Looking through crystals that contain magnesium for the right band gap

Target: a band gap of 3.98 eV, within 0.10 eV, among 8 crystals that contain magnesium. Each candidate is calculated separately with r2SCAN0 in VASP. The geometries used here were relaxed with LDA first. Each candidate's mean atomic mass is already available. The list:

| candidate | mean atomic mass (u) |
|---|---|
| Mg2TiGeO6 (R3) | 27 |
| MgZnSe2 (R3m) | 62 |
| MgHgSe2 (R3m) | 96 |
| Mg2HfGeO6 (R3) | 40 |
| Mg2ZrGeO6 (R3) | 31 |
| MgScGaO4 (R3m) | 29 |
| MgCdSe2 (R3m) | 74 |
| Mg2Sc2AlGaO8 (Pm) | 26 |

Among crystals that contain magnesium, a higher mean atomic mass has mostly gone with a smaller band gap in earlier results, so the search uses that as a guide.

Candidate 1 is MgCdSe2, with a band gap of 3.45 eV. The result is below the target, so the next candidate should have a lower mean atomic mass. Mg2HfGeO6 has 40 u and comes out at 7.27 eV. A straight line through the last two results puts the target at a mean atomic mass of about 69 u. Among the remaining candidates, MgZnSe2 comes nearest, at 62 u. It gives 3.97 eV. That matches the target of 3.98 eV, and the search is done after three runs.